Task: find the biaxial strain in the (001) plane that gave Cu3Ag3Bi2 (Pmm2) an in-plane stress of 1.49 GPa, to within 0.20 GPa. The calculations were done with PET-MAD-S 1.6 in UPET 0.3.1. The available settings were -3, -1.5, +1.5 and +3 %, and no calculations were made between or beyond them.

The search started with a run at -1.5 %, which gave -1.04 GPa.

At this stage the value was too low. It is known that more stretching needs more tensile stress. The search therefore continued with +3 %, and the result was 1.45 GPa. With the result inside the tolerance around the target of 1.49 GPa, the search finished after two runs.